We seek the strain along [0001] under uniaxial stress at which Sn3N4 (P6_3/m) has a mean nearest-neighbour distance of 2.0550 Å, within 0.0007 Å. The answer comes from PBE calculations in CP2K. We can compute results at -2, -1, 0, +1 and +2 %, and at no other setting.

At 0 %, the first run yields 2.0626 Å. A value that is too high calls for a change of setting. Since stretching a crystal usually moves its atoms apart, the change went toward −1 %. This gave 2.0596 Å. The last two runs define a straight line. It meets the target near −2.5 %. The nearest setting we can use is −2 %, which gives 2.0550 Å. This matches the target within the tolerance, so the search ends after three runs.